I want to find, among 12 crystals that contain tellurium, one with a density of 8.29 g/cm³, within 0.10 g/cm³. I compute the candidates one after another with PET-OMAD-S in UPET 0.3.1.

The table lists the known mean atomic mass of each candidate.

```
candidate,mean atomic mass (u)
Mg4Te3S (Pm-3m),64
Pb2TeSe (R-3m),155
CdCu2SnTeS3 (Cm),73
Sr2CaTe3 (P-3m1),100
Zn2Hg3Te3Se2 (R3m),127
Ge2TeS (R-3m),76
HgCdTe2 (P6_3mc),142
Cd6Te2SeS3 (P3m1),92
GaInTe3 (P6_3/mmc),113
Zn5Te4Se (R3m),92
NaY3TeSeS3 (P-6),66
MgZn2Te3 (Imm2),90
```

Guide for the search: among crystals that contain tellurium, earlier results show that a higher mean atomic mass mostly comes with a higher density.

My first calculation is for Mg4Te3S. It gives 4.46 g/cm³. Too low. The next candidate has a higher mean atomic mass: Pb2TeSe (155 u). The result is 8.35 g/cm³. This is the crystal sought. The search is complete.